**Finding the pressure that gives TiTaNbN3 (P3m1) the wanted mean nearest-neighbour distance**

The question for this entry: at which pressure does the mean nearest-neighbour distance of TiTaNbN3 (P3m1) reach 2.138 Å, within 0.001 Å? We answer it with PBEsol calculations in VASP. Runs are possible only at 0, 3, 6 and 9 GPa.

At 0 GPa the result is 2.145 Å. Our last value was too high, and since pressure usually brings the atoms closer together, we know where to look next. The run at 6 GPa gives 2.132 Å.

The linear estimate from the two latest results is about 3.2 GPa. At 3 GPa, the nearest available setting, the result is 2.139 Å. This is close enough to the target of 2.138 Å, and the search stops after three runs.